Question: at which pressure does the lattice parameter a of TiAl (P4/mmm) reach 2.758 Å, within 0.006 Å? Calculations with r2SCAN in the unnamed plane-wave code answer it. Runs are available only at 0, 5, 10, 15 and 20 GPa.

The first run is at 15 GPa. It gives 2.718 Å. The value is too low, and pressure usually shortens the lattice parameters. So 5 GPa comes next. It gives 2.776 Å. A straight line through the last two runs reaches the target at about 8.1 GPa. The nearest setting available is 10 GPa. It gives 2.745 Å. Neither 5 GPa nor 10 GPa gives a result within the tolerance, though 2.758 Å lies between the two. The best available is 10 GPa, which gives 2.745 Å. Interpolating linearly gives about 7.9 GPa for the target.